# Locating a chosen minimum optical phonon frequency among crystals of space group R3m

The search concerns 12 crystals of space group R3m, and the goal is a minimum optical phonon frequency of 80.88 cm⁻¹, within 2.00 cm⁻¹. With r2SCAN in VASP, the candidates are calculated one at a time.

Earlier calculations give the volume per atom of each candidate, as listed in the following table.

\begin{tabular}{lr}
\hline
candidate & volume per atom (Å³) \\
\hline
MgCdTe2 & 34.47 \\
Al2SbP & 24.75 \\
PtGeTeS & 20.14 \\
MgHg3Se2S2 & 26.97 \\
MgCdO2 & 14.02 \\
Cd2AsCl & 29.57 \\
AlHgSbSe & 29.44 \\
SbAs & 26.48 \\
Al2Ga2Sb3As & 27.51 \\
MgHgSe2 & 27.87 \\
MgCdS2 & 23.98 \\
MgCdSe2 & 27.52 \\
\hline
\end{tabular}

Previous results for crystals of space group R3m indicate that a larger volume per atom mostly comes with a lower minimum optical phonon frequency. Candidates are chosen with this in mind.

The first candidate is MgHg3Se2S2, whose minimum optical phonon frequency comes out at 18.32 cm⁻¹. Below the target as it is, this result calls for a crystal with a smaller volume per atom. The choice falls on PtGeTeS, with 20.14 Å³, which gives 80.34 cm⁻¹. Since this falls within the tolerance, the search is complete and this crystal is the answer.